Screening films with (100) faces that contain platinum for one particular net spin moment per atom

Which of 10 films with (100) faces that contain platinum has a net spin moment per atom of 1.189 μB, within 0.040 μB? The net spin moment per atom is calculated with PBEsol in VASP 6.6.1, one candidate at a time.

For each candidate, the density of states near the Fermi level comes from earlier calculations. They are listed below.

```
candidate	crystal structure	film	DOS within 0.2 eV of the Fermi level (states/eV per atom)
Ni5Pt(100)	C2/m	12.2 Å	1.704
Ni4Pt(100)	C2/m	10.8 Å	1.676
Co4Pd2Pt(100)	–	10 Å, Pt at the surface	1.106
AlCo2Pt(100)	I4/mmm	3.6 Å	1.163
FeCoPt(100)	Imm2	5.3 Å	1.088
Ni3PdPt(100)	–	7 Å, Pt at the surface	1.757
NiPdPt3(100)	–	8 Å, Ni at the surface	1.766
Ni3Pd2Pt(100)	–	13 Å, Pt at the surface	1.704
Mn2PtRuP2(100)	Pmn2_1	5.4 Å	0.669
Fe2Co3NiPt(100)	–	10 Å, Pt at the surface	1.020
```

Earlier results for films with (100) faces that contain platinum show a pattern. Those with a higher density of states near the Fermi level mostly have a smaller net spin moment per atom. That helps steer the search.

The first calculation is for FeCoPt(100). It yields 1.728 μB. This is above the target. A candidate with a higher density of states near the Fermi level should help, and Ni4Pt(100) has one, at 1.676 states/eV per atom. Its result is 0.605 μB. This is below the target. A candidate with a lower density of states near the Fermi level should help, and AlCo2Pt(100) has one, at 1.163 states/eV per atom. Its result is 0.798 μB. The result falls short. We turn to a crystal with a lower density of states near the Fermi level: Co4Pd2Pt(100), at 1.106 states/eV per atom. Its result is 1.197 μB. This crystal matches 1.189 μB closely enough. The search is over.